**Screening crystals that contain gallium for a specified transverse speed of sound**

Which of 12 crystals that contain gallium has a transverse speed of sound of 2.91 km/s, within 0.09 km/s? We calculate the transverse speed of sound with SevenNet-0 in SevenNet 0.13.0, one candidate at a time.

For each candidate, the mean nearest-neighbour distance is already known from previous calculations. The table collects these values.

| candidate | structure | mean nearest-neighbour distance (Å) |
|---|---|---|
| ScGaIn2O6 | R3 | 2.067 |
| AlGa3InAs5 | Imm2 | 2.512 |
| Ga5SbAs2P2 | R3m | 2.441 |
| AlGaB2N4 | P3m1 | 1.654 |
| Al2GaInSb4 | I-42m | 2.720 |
| Al2Ga5SbAs6 | R3m | 2.490 |
| GaIn3P4 | P-43m | 2.478 |
| GaBiO3 | P6_3/mmc | 2.046 |
| GaB3P4 | P-43m | 2.037 |
| GaInBi2O6 | P-6m2 | 2.119 |
| YGa3N4 | Pm-3m | 2.252 |
| LiGa2 | P6/mmm | 2.693 |

The choice of the next candidate follows a trend seen in earlier results for crystals that contain gallium: a larger mean nearest-neighbour distance mostly comes with a lower transverse speed of sound.

We begin with Al2Ga5SbAs6, which gives 2.25 km/s.

Since the result falls short of the target, the next candidate has a smaller mean nearest-neighbour distance. We take YGa3N4 (2.252 Å) and find 3.98 km/s.

The last two results, joined by a straight line, point to a mean nearest-neighbour distance of about 2.399 Å. Of the candidates left, Ga5SbAs2P2 (2.441 Å) comes closest, and its calculation returns 2.27 km/s.

This search does not reach its target of 2.91 km/s. After three runs, the results and the guiding rule confine the mean nearest-neighbour distance of the wanted crystal to values between 2.252 Å and 2.441 Å, a range that no untried candidate occupies. The value nearest to it is 2.27 km/s, obtained for Ga5SbAs2P2.